Among 16 crystals of space group Amm2, which has a maximum zone-centre phonon frequency without LO shift of 807.5 cm⁻¹, within 50.0 cm⁻¹? To find out, we calculated the maximum zone-centre phonon frequency without LO shift of one candidate at a time with PET-OMat-S+D3(BJ) in UPET. Earlier calculations give the volume per atom of every candidate. These values are collected in the table below.

| candidate | volume per atom (Å³) |
|---|---|
| Al3B3As4P2 | 19.904 |
| InBAsN | 19.555 |
| GaB5P3N3 | 12.716 |
| B5SbN6 | 10.344 |
| AlGaIn2Sb3As | 30.161 |
| AlBAsN | 16.236 |
| Si3Ge4Pb | 23.622 |
| GaBAsN | 16.528 |
| TaNb2BiO10 | 18.076 |
| InB5P3N3 | 13.255 |
| AlB5As6 | 19.701 |
| TaNb2AsO10 | 16.229 |
| AlB5P3N3 | 12.544 |
| TaNb2VO10 | 16.690 |
| Al4AsP3 | 20.849 |
| Sc3Al2GaN6 | 11.798 |

For crystals of space group Amm2, earlier results indicate that the maximum zone-centre phonon frequency without LO shift is mostly lower where the volume per atom is larger. The choice of candidates follows this trend.

For the first candidate, InBAsN, the calculation yields a maximum zone-centre phonon frequency without LO shift of 1371.5 cm⁻¹. The value lies above the target. A crystal with a larger volume per atom is therefore next: Si3Ge4Pb, whose volume per atom is 23.622 Å³. It gives 382.5 cm⁻¹. A linear estimate from the last two results places the target near a volume per atom of 21.874 Å³. The closest remaining candidate is Al4AsP3, at 20.849 Å³, which gives 434.4 cm⁻¹. This is too low, so the next candidate should have a smaller volume per atom. We chose AlB5As6, with a volume per atom of 19.701 Å³, which gives 902.5 cm⁻¹. Since the result is too high, we moved to a larger volume per atom and calculated Al3B3As4P2 (19.904 Å³), obtaining 833.0 cm⁻¹. This crystal therefore meets the requirement, and no further candidates need to be calculated.